We have 13 crystals of space group I-4 that contain sulfur and want one with a Young's modulus of 37.60 GPa, allowing 1.00 GPa. Calculations with PET-MAD-S 1.6 in UPET are made for one candidate at a time.

For each candidate, the table lists the volume per atom from earlier calculations.

```
candidate   volume per atom (Å³)
Al2CuAgS4                  19.76
Cu2HgSiS4                  19.32
AlGaAg2S4                  21.40
MgCd4S5                    24.77
Ag2HgGeS4                  23.26
LiAl2AgS4                  20.61
ScInAg2S4                  24.40
Li2ZnSiS4                  19.35
Li2AlInS4                  21.32
Al2HgS4                    22.78
InTlAg2S4                  25.15
CuAgHgGeS4                 21.46
BeAg2SnS4                  21.26
```

Among crystals of space group I-4 that contain sulfur, a larger volume per atom has mostly gone together with a lower Young's modulus in earlier results, and this guides our choice. The search opens with AlGaAg2S4. Its Young's modulus is 55.33 GPa. The result is above the target. We therefore try ScInAg2S4, with a larger volume per atom of 24.40 Å³, and obtain 26.91 GPa. A linear estimate from the last two results points to a volume per atom of about 23.27 Å³. Of those left, Ag2HgGeS4 is nearest at 23.26 Å³. It gives 37.32 GPa. This value is within the tolerance, so this crystal is the one we wanted.